**Sifting through crystals of space group Im-3m that contain cobalt for a given transverse speed of sound**

Which of 11 crystals of space group Im-3m that contain cobalt has a transverse speed of sound of 2.80 km/s, within 0.05 km/s? Calculations with PET-OMat-S in UPET, one candidate at a time, can find out.

For every candidate, the mean atomic mass is known in advance, as follows.

\begin{tabular}{lr}
\hline
candidate & mean atomic mass (u) \\
\hline
CoW7 & 168.2 \\
Al4Co3Rh & 48.5 \\
Al4Co3Ni & 42.9 \\
Ti4FeCo3 & 53.0 \\
Al3GaCo4 & 48.3 \\
Hf4Co3Ni & 118.7 \\
Ti4Co3Ni & 53.4 \\
Ti4Fe3Co & 52.2 \\
AlGa3Co4 & 59.0 \\
Al4CoNi3 & 42.9 \\
Hf3VCo4 & 102.8 \\
\hline
\end{tabular}

Earlier results for crystals of space group Im-3m that contain cobalt show that those with a higher mean atomic mass mostly have a lower transverse speed of sound, which helps guide the choice.

A calculation for Ti4FeCo3 opens the search and yields 3.12 km/s. Too high, then. Next is AlGa3Co4, whose mean atomic mass of 59.0 u is higher, and it yields 2.86 km/s. Above the target, then. Next in line is Hf3VCo4, chosen for its higher mean atomic mass of 102.8 u, and it gives 2.32 km/s. In the end, no crystal turned up. Between 59.0 u and 102.8 u is where the mean atomic mass of the sought crystal ought to fall, according to both the rule behind the search and the values obtained so far, but every candidate not yet tried lies outside that band. The best near miss was AlGa3Co4, at 2.86 km/s.